Selecting from crystals of space group R-3 that contain oxygen by density

Target: density of 6.717 g/cm³ ± 0.100 g/cm³ among 15 crystals of space group R-3 that contain oxygen. Candidates are calculated one by one with LDA in CP2K. The mean atomic mass is already known for every candidate:

| candidate | mean atomic mass (u) |
|---|---|
| Na2MgC2O6 | 17.30 |
| AlCoO3 | 26.78 |
| La2ZrZnO6 | 53.04 |
| CaSnO3 | 41.36 |
| NaSbO3 | 38.55 |
| CaTiO3 | 27.19 |
| Y2SnPbO6 | 59.97 |
| CaPbO3 | 59.05 |
| Al2O3 | 20.39 |
| Sc2GaInO6 | 37.04 |
| AlGaO3 | 28.94 |
| Al3InO6 | 29.18 |
| ScAlO3 | 23.99 |
| InTlB2O6 | 43.68 |
| CaGeO3 | 32.14 |

For crystals of space group R-3 that contain oxygen, earlier results link mean atomic mass and density: where the mean atomic mass is higher, the density is mostly higher as well. This sets the order of the search.

First candidate: La2ZrZnO6, density 6.872 g/cm³.

Above target. Next is InTlB2O6, with a lower mean atomic mass of 43.68 u: 6.708 g/cm³.

This crystal meets the target within the tolerance. The search stops here.